MnO (rock salt): finding the volume per atom that gives the wanted pressure

I wanted the volume per atom at which MnO (rock salt) has a pressure of -33.9 GPa, to within 0.2 GPa. To find it, I ran PBE in VASP 6.6.1. Runs are possible at 8.473, 8.802, 9.887, 10.706, 10.941 and 10.999 Å³ and at no other settings.

I began with 10.706 Å³ and got -30.8 GPa.

The result so far is too high. Since a smaller volume means a higher pressure, I moved to 10.941 Å³, which gives -33.4 GPa.

From a linear estimate over the last two runs, the target should be near 10.986 Å³. The nearest setting I can use is 10.999 Å³: -34.3 GPa.

Result of the search: no setting fits. -33.9 GPa falls between the results for the neighbouring settings 10.941 Å³ and 10.999 Å³, outside the tolerance of both. Closest is 10.999 Å³ (-34.3 GPa). A straight line through the two results crosses the target at about 10.973 Å³.